This search looks among 9 crystals of space group P6_3/m for one with a volume per atom of 39.08 Å³, within 0.70 Å³. Candidates are calculated one by one with PET-MAD-S 1.6 in UPET 0.3.1. The following table lists the candidates with their mean atomic mass, known beforehand.

<table>
<tr><th>candidate</th><th>mean atomic mass (u)</th></tr>
<tr><td>Ti4Al3</td><td>38.9</td></tr>
<tr><td>Sn3P4</td><td>68.6</td></tr>
<tr><td>Ti3S4</td><td>38.8</td></tr>
<tr><td>Sn3As4</td><td>93.7</td></tr>
<tr><td>Ge3P4</td><td>48.8</td></tr>
<tr><td>BiCl3</td><td>78.8</td></tr>
<tr><td>Ga3NO3</td><td>38.7</td></tr>
<tr><td>Sn3Sb4</td><td>120.5</td></tr>
<tr><td>Hf3Ru2</td><td>147.5</td></tr>
</table>

For crystals of space group P6_3/m, earlier results link the mean atomic mass and the volume per atom. A higher mean atomic mass mostly means a larger volume per atom. The choice of candidates follows this rule. First, Ti3S4 is calculated. The result is 18.85 Å³. This is under the target. Next is Sn3Sb4, with a higher mean atomic mass of 120.5 u. The result is 39.38 Å³. The value fits the target within the tolerance. The search ends after two runs.